Target: density of 5.683 g/cm³ for CrAgSeS (R3m), within 0.020 g/cm³. Setting to vary: pressure. Calculations with MACE-MPA-0 in MACE. Settings are limited to 0, 1.5, 3 and 6 GPa. Other values cannot be run.

At 3 GPa the value is 5.789 g/cm³. 1.5 GPa is next, because pressure raises the density and the value so far is too high. It gives 5.678 g/cm³. The result is within the tolerance. The search is finished after two runs.